Using PET-MAD-S 1.6 in UPET 0.3.1, I searched for the thickness of a film with (110) faces at which TiAl (P4/mmm) has a mean nearest-neighbour distance of 2.7910 Å, within 0.0010 Å. The available runs are at 4, 8, 12 and 16 Å, and computing at any other setting was not possible.

A first run at 8 Å yields 2.7785 Å. To see which way to go from a value that is too low, a second run at 12 Å is needed. It gives 2.7881 Å.

Continuing in the same direction to 16 Å gives 2.7917 Å. That is within tolerance of the target, so the search stops here.